Finding the pressure that gives Ti4Al3CoCu8 (P4/mmm) a target mean nearest-neighbour distance

This workflow looks for the pressure that brings the mean nearest-neighbour distance of Ti4Al3CoCu8 (P4/mmm) to 2.535 Å, with a tolerance of 0.004 Å. The calculations use SevenNet-l3i5 in SevenNet 0.13.0. No run can be made at settings other than 0, 4, 8, 12 and 16 GPa.

The search starts at 0 GPa, where the result is 2.573 Å. Because pressure usually brings the atoms closer together, and the value so far is too high, the workflow moves to 4 GPa. This run gives 2.553 Å. A linear estimate from the last two results places the target near 7.6 GPa. The next run is therefore at 8 GPa, the closest setting available, and it gives 2.535 Å. This result is within the tolerance, so the search ends here.